### A search over biaxial strain in the (110) plane for a chosen minimum direct gap of YInF6 (P4/mmm)

To find the biaxial strain in the (110) plane at which YInF6 (P4/mmm) had a minimum direct gap of 5.880 eV, within 0.008 eV, a series of r2SCAN calculations was run in the unnamed plane-wave code. Only the settings -1.5, -0.75, 0, +0.75 and +1.5 % were available for the runs.

The first value obtained, at 0 %, was 5.843 eV. Too low a value had been obtained, and with only one run the direction was unclear. At +1.5 %, the second run gave 5.659 eV. Since the last step had led away from the target, the search turned to the other side, to -0.75 %, which gave 5.865 eV. Continuing in the same direction as the last step, a run at -1.5 % gave 5.884 eV. The search was therefore finished, having reached 5.880 eV within the tolerance. Interpolating between the runs, exactly 5.880 eV would have been reached at about -1.342 %.